Adjusting pressure to reach a target density in Ga2Pt (antifluorite)

The question is at which pressure the density of Ga2Pt (antifluorite) reaches 10.85 g/cm³, within 0.02 g/cm³. We answer it with PBEsol calculations in the unnamed code. Keep in mind that the calculations are available at 0, 2, 4 and 6 GPa and at no other settings.

Starting at 0 GPa, we obtain 10.70 g/cm³.

At this point the result is too low. It is known that pressure raises the density. Following that, the next run uses 2 GPa, and the value there is 10.85 g/cm³.

This is acceptably close to the target of 10.85 g/cm³, so the search is complete.